Here the aim is to adjust the strain along [100] under uniaxial stress until the density of Cu4Au3PdSn4 (Amm2) comes within 0.005 g/cm³ of 10.861 g/cm³. Each run is a calculation with PBE in SIESTA. In the present case, a calculation can be run at -2.25, -1.5, -0.75 and 0 % only.

Our starting point is 0 %, which gives 10.771 g/cm³. The current value is too low. From physics we expect the following: stretching a crystal usually lowers its density. Following this, we continue with -1.5 % and obtain 10.838 g/cm³.

A straight line through the last two results reaches the target at about -2.01 %. The nearest available setting is -2.25 %, which gives 10.863 g/cm³. This is within the tolerance of the target, so the search ends here after three runs.